The question is which of 13 films that contain selenium has an ionisation energy of 5.866 eV, within 0.070 eV. The ionisation energy is calculated with PBE in GPAW 26.7.0, one candidate after the other. Structure relaxation was done with r2SCAN prior to the calculations listed here.

The table lists the band gap of each candidate from earlier calculations.

| candidate | crystal structure | film | band gap (eV) |
|---|---|---|---|
| MgSe(001) | rock salt | 16.3 Å | 1.91 |
| Pb2SeS(100) | P4/nmm | 8.6 Å | 1.14 |
| MgCdSeS(11-20) | P3m1 | 4.2 Å | 2.91 |
| PbSe(110) | rock salt | 13.2 Å | 0.92 |
| SnSe(001) | rock salt | 6.0 Å | 0.96 |
| ZnCdSe2(11-20) | P3m1 | 8.2 Å | 1.82 |
| TlSe(101) | I4/mcm | 10.8 Å | 0.65 |
| MgCd2Te2Se(010) | Cm | 11.2 Å | 1.68 |
| Zn2TeSe(11-20) | R3m | 8.3 Å | 1.75 |
| MgZn2Se3(010) | Imm2 | 18.3 Å | 1.93 |
| SnPb2Te2Se(100) | Imm2 | 8.9 Å | 0.54 |
| SnPbTeSe(100) | P4/nmm | 6.6 Å | 0.33 |
| SnSeS(110) | Imma | 10.6 Å | 0.62 |

Among films that contain selenium, a larger band gap mostly goes with a higher ionisation energy. Earlier results show this, and the search uses it.

Candidate 1 is PbSe(110), with a result of 4.396 eV. This is too low. So a crystal with a larger band gap is next: MgZn2Se3(010), with 1.93 eV. It gives 6.008 eV. A straight line through the last two results puts the target at a band gap of about 1.84 eV. Among those left, ZnCdSe2(11-20) comes nearest (1.82 eV). It gives 5.825 eV. This is the crystal the search looked for.